**Searching crystals that contain aluminium for a target formation energy**

Which of 9 crystals that contain aluminium has a formation energy of -0.388 eV/atom, within 0.030 eV/atom? Candidates were calculated one after another with PET-OMAD-S in UPET 0.3.1.

Below, the candidates are listed together with their mean nearest-neighbour distance, taken from earlier calculations.

```
candidate     structure  mean nearest-neighbour distance (Å)
Al3GaTe2S4           Cm                                 2.34
YAl2GaN4           C2/m                                 2.05
Al5InAs6             Cm                                 2.47
Al4Pt              I4/m                                 2.69
Zr3Hf3Al6C10      P-3m1                                 2.13
Al2Ru            I4/mmm                                 2.58
Hf3VAlSi3            Pm                                 2.54
InAlN2           Pna2_1                                 1.96
Sc3Al2N5           R-3m                                 2.14
```

For crystals that contain aluminium, earlier results indicate that the formation energy is mostly higher where the mean nearest-neighbour distance is larger. This served as a guide in the search.

We began with Al3GaTe2S4, whose formation energy comes out as -0.781 eV/atom.

Next, Al2Ru was chosen for its larger mean nearest-neighbour distance of 2.58 Å, since the previous value was too low. It yields -0.657 eV/atom.

With the value below the target, we turned to Al4Pt, whose mean nearest-neighbour distance is larger at 2.69 Å, giving -0.382 eV/atom.

This crystal is therefore the one sought, and the search ended after three runs.